The target is a minimum direct gap of 1.621 eV, within 0.100 eV. There are 13 crystals of space group Amm2 to choose from. Each is calculated in turn with PBEsol in VASP.

Earlier calculations report the formation energy for all candidates. The values are collected in the following table.

| candidate | formation energy (eV/atom) |
|---|---|
| NbAlSn2O6 | -2.218 |
| Ba2ScTaO6 | -3.271 |
| Cs2PdBr3Cl | -1.368 |
| Sc4ZrHfO10 | -3.634 |
| Mg2Pb4TeSe4S | -0.663 |
| TaNbAg2O6 | -1.889 |
| Zr2TiGe3O9 | -2.364 |
| ScZr2TlO6 | -2.818 |
| K3TaNb2O9 | -2.683 |
| SrCa3Zn2N4 | -0.748 |
| SnPbO3 | -1.482 |
| Sc2Al3InN6 | -1.205 |
| Zr3HfSe8 | -1.085 |

We choose candidates using a trend in earlier results for crystals of space group Amm2. In these, the minimum direct gap is mostly smaller when the formation energy is higher. The search begins with Sc4ZrHfO10. Its minimum direct gap is 4.572 eV. This is too high, so the next candidate has a higher formation energy: Sc2Al3InN6, with -1.205 eV/atom. It gives 1.639 eV. This crystal meets the target. The search took two runs.